We sought, among 11 crystals that contain aluminium, a crystal with a band gap of 0.94 eV to within 0.09 eV. Candidates were calculated one after another with SCAN+rVV10 using VASP.

For each candidate, the mean nearest-neighbour distance is already available from earlier calculations and is given in the table below.

| candidate | structure | mean nearest-neighbour distance (Å) |
|---|---|---|
| Al4SbAs2P | P-42m | 2.448 |
| Al2Co | antifluorite | 2.414 |
| Al5GaP6 | P-4m2 | 2.362 |
| AlGaBP3 | P3m1 | 2.159 |
| Al2GaSb3 | Imm2 | 2.654 |
| Al2InSi3C3N3 | P31m | 1.860 |
| Li2AlRh | F-43m | 2.561 |
| AlAgO2 | R-3m | 1.957 |
| Li8Al3GaRh4 | P-43m | 2.535 |
| Al2CO | I-42d | 1.918 |
| Al3GaSb4 | P-43m | 2.658 |

Among crystals that contain aluminium, a larger mean nearest-neighbour distance has mostly been found together with a smaller band gap in earlier results, and the selection of candidates was guided accordingly. The search started with Al2CO, whose band gap comes out as 2.25 eV. The value lies above the target. The next candidate, Al5GaP6, has a larger mean nearest-neighbour distance of 2.362 Å and gives 1.85 eV. To lower the result, we selected a crystal with a larger mean nearest-neighbour distance: Al2GaSb3, at 2.654 Å. Its calculation yields 0.89 eV. This agrees with the target of 0.94 eV within the tolerance, so this crystal is the one sought, identified after three runs.